### Uniaxial stress of Na2Se (antifluorite) as a function of strain along [001] under uniaxial stress

We look for the strain along [001] under uniaxial stress at which Na2Se (antifluorite) has a uniaxial stress of -0.83 GPa, within 0.08 GPa. The runs use MACE-MPA-0 in MACE. The calculations are restricted to the settings -2, -1, +1 and +2 %.

Starting at -1 % gives -0.40 GPa. The current result is too high. It is known that more stretching needs more tensile stress. The search therefore moves to -2 %, which yields -0.80 GPa. This meets the target -0.83 GPa within the tolerance. The search ends, having taken two runs.